The goal is a crystal with an effective hole mass of 2.3 mₑ. A deviation of up to 0.1 mₑ is accepted. There are 16 crystals of four elements to choose from. We calculate them one by one with r2SCAN in VASP 6.6.1. Earlier calculations provide the band gap for each candidate, as listed in the table.

| candidate | structure | band gap (eV) |
|---|---|---|
| Si2Ge3SnC6 | Cm | 1.446 |
| Th2SiGeO8 | I-4m2 | 5.070 |
| HfTi2SiO8 | Pm | 2.155 |
| LaCuSeO | P4/nmm | 1.873 |
| YSc2AlN4 | I4/mmm | 0.774 |
| TiSiGe2O8 | Cmmm | 2.205 |
| La2Sc2N3F3 | Pm | 1.798 |
| BaZr2PbO6 | I-42m | 3.799 |
| AlIn2AsP2 | I-4m2 | 1.365 |
| MgCd5SeS5 | Cm | 1.742 |
| Zn5PbSe3S3 | Cm | 1.393 |
| Ge4SnTe2S3 | R3m | 0.483 |
| Cs2Pb2Br5Cl | Fmm2 | 2.223 |
| Ga5InAs5P | P1 | 0.802 |
| Hf2SiGeO8 | P2/c | 5.578 |
| LiTi2AlO6 | Pmm2 | 3.401 |

Among crystals of four elements, earlier results link a larger band gap to a larger effective hole mass in most cases. This guides the search.

For Ge4SnTe2S3, the first candidate, the effective hole mass is 0.4 mₑ. This lies below the target. We therefore try Th2SiGeO8, whose band gap is larger, at 5.070 eV. Its result is 1.4 mₑ. The value falls short of the target. A larger band gap is called for. Hf2SiGeO8 has 5.578 eV and gives 2.4 mₑ. This is the crystal that was sought.